### Matching a given band gap among crystals that contain nitrogen

Among 15 crystals that contain nitrogen, the one with a band gap of 4.777 eV, within 0.100 eV, is sought. Candidates are calculated one after another with RPBE, using GPAW. Before these calculations, the structures had been relaxed with PBE. The table below lists each candidate together with its mean atomic mass, which is already known.

| candidate | mean atomic mass (u) |
|---|---|
| TiMo3N4 (P2/m) | 49 |
| ScAlN2 (I4_1/amd) | 25 |
| YScGaInN4 (Pmm2) | 47 |
| HfTiCN (P4/mmm) | 63 |
| ScInN2 (P4/mmm) | 47 |
| Ga6As4PN (Cm) | 64 |
| Al3Ga5N8 (Cm) | 34 |
| GaIn2BN4 (Pm) | 46 |
| Zr3Hf2NbC3N3 (P31m) | 67 |
| Si5GeP4N4 (Pm) | 28 |
| Si3N4 (P31c) | 20 |
| Al2GaBN4 (Pm) | 24 |
| AlGaInN3 (Cm) | 42 |
| GaInN2 (R-3m) | 53 |
| TaN (WC type) | 97 |

Previous results for crystals that contain nitrogen show mean atomic mass and band gap varying in opposite directions in most cases, those with a higher mean atomic mass having a smaller band gap. This was used to direct the search.

The first candidate is YScGaInN4, with a calculated band gap of 1.634 eV. The result lies below the target, so Si3N4, whose mean atomic mass is lower at 20 u, is calculated next. It yields 4.742 eV. This crystal is therefore the one sought.